Question: at which pressure does the density of CdTe (wurtzite) reach 6.24 g/cm³, within 0.06 g/cm³? Answered by calculations with PBEsol in the unnamed plane-wave code. The calculations can be done at -1, 0, 0.3, 0.7, 1.5, 3, 5, 7.5 and 10 GPa and at no other settings.

At 0 GPa the first run gives 5.83 g/cm³.

Current value: too low. Since pressure raises the density, the next setting is 0.7 GPa. Result: 5.93 g/cm³.

A straight line through the last two runs reaches the target at about 2.87 GPa. Nearest available setting 3 GPa: 6.21 g/cm³.

That meets the target 6.24 g/cm³ within tolerance. Search stopped after three runs.

All runs described above are listed below in the order they were made.

| pressure (GPa) | density (g/cm³) |
|---|---|
| 0 | 5.83 |
| 0.7 | 5.93 |
| 3 | 6.21 |